Screening crystals of space group P6/mmm for a target elastic constant C11

Calculations with PET-MAD-S 1.6 in UPET are used to identify which of 13 crystals of space group P6/mmm has an elastic constant C11 of 228.68 GPa, within 10.00 GPa. The candidates are treated one at a time. The volume per atom of each candidate is known from earlier calculations and is listed below.

| candidate | volume per atom (Å³) |
|---|---|
| Nb | 18.5 |
| ThZn2 | 21.5 |
| NaAlAg3 | 19.3 |
| NbAl2 | 16.1 |
| Cu3W4 | 13.9 |
| SrHg2 | 28.7 |
| YSi2 | 19.2 |
| SrIn2 | 31.6 |
| LuRu3Si2 | 15.5 |
| CaAl2 | 22.5 |
| LiHgC12 | 12.3 |
| Li4CuAsF3 | 12.7 |
| YH2Cl | 16.9 |

Among crystals of space group P6/mmm, a larger volume per atom has mostly gone with a lower elastic constant C11 in earlier results, and the search makes use of this.

For NaAlAg3, the first candidate, the calculated elastic constant C11 is 107.96 GPa. As the value falls short of the target, the next candidate is chosen with a smaller volume per atom. This is Cu3W4 (13.9 Å³), which yields 387.37 GPa. A straight line through the last two results puts the target at a volume per atom of about 17.0 Å³. Of the remaining candidates, YH2Cl comes nearest (16.9 Å³), and it gives 115.03 GPa. A straight line through the last two results puts the target at a volume per atom of about 15.6 Å³. LuRu3Si2 comes nearest among those left, at 15.5 Å³. It gives 307.19 GPa. A straight line through the last two results puts the target at a volume per atom of about 16.1 Å³. Of those left, NbAl2 comes nearest (16.1 Å³), and it gives 222.26 GPa. This crystal is therefore the one sought, and the search ends.